The question is at which biaxial strain in its plane the work function of MoTe2 (single layer) reaches 4.61 eV, within 0.02 eV. Calculations with PBEsol in VASP 6.6.1 answer it. Runs are possible only at the following settings: -3, -1.5, 0, +1.5 and +3 %.

The first setting is 0 %. It yields 4.51 eV.

This value is too low. One run does not show which way to go. A second run is therefore made at -3 %. It gives 4.31 eV.

By a straight line through the last two points, the target lies near +1.5 %. +1.5 % is the nearest setting available. It yields 4.60 eV.

The tolerance is met. The search concludes with three runs in total.